Solving for the biaxial strain in the (0001) plane at which InAlN2 (R3m) reaches a target in-plane stress

The biaxial strain in the (0001) plane is varied for InAlN2 (R3m). The aim is an in-plane stress of 3.356 GPa, with a tolerance of 0.400 GPa. UPET 0.3.1 computes each run with PET-MAD-S 1.6. Only the following settings can be computed: -1, -0.5, +0.5 and +1 %.

A run at +0.5 % comes first. It returns 1.785 GPa.

The value so far is too low. We know that more stretching needs more tensile stress. The next setting is therefore +1 %. It gives 3.499 GPa. The target of 3.356 GPa is met within the tolerance. The search stops here.